WSe2 (single layer): setting the band gap by biaxial strain in its plane

Goal: find the biaxial strain in its plane at which WSe2 (single layer) has a band gap of 1.699 eV within 0.009 eV, using r2SCAN calculations in VASP. Sampling is restricted to -0.5, 0, +0.5 and +1 %, with nothing in between.

First run: 0 %, giving 1.640 eV. With the value below target and no direction yet known, a run at -0.5 % follows and yields 1.705 eV. The target of 1.699 eV is met within the tolerance, and the search is complete after two runs. By interpolation, the setting for exactly 1.699 eV is roughly -0.454 %.